The strain normal to the plane of Ba4ZrHfTi2O12 (Amm2) as a function of biaxial strain in the (100) plane, with a search for a target value

Here I determine, with PET-OMat-S calculations in UPET, the biaxial strain in the (100) plane at which Ba4ZrHfTi2O12 (Amm2) has a strain normal to the plane of 0.664 % within 0.100 %. My calculations cover -2, -1, +1 and +2 % and nothing else.

At −2 %, the first result is 1.301 %.
The last result was too high. Since a crystal that is stretched in a plane usually gets thinner across it, the target lies toward +1 %, and that run gave −0.633 %.
A linear estimate from the last two runs puts the target near −1.0 %, so I run at −1 %, the closest available setting. It gives 0.632 %.
With this, the search is done. The result is within the tolerance, and it took three runs.

I collect the runs from this section in the following table, in chronological order.

\begin{tabular}{lr}
\hline
strain (\%) & normal strain (\%) \\
\hline
-2 & 1.301 \\
1 & -0.633 \\
-1 & 0.632 \\
\hline
\end{tabular}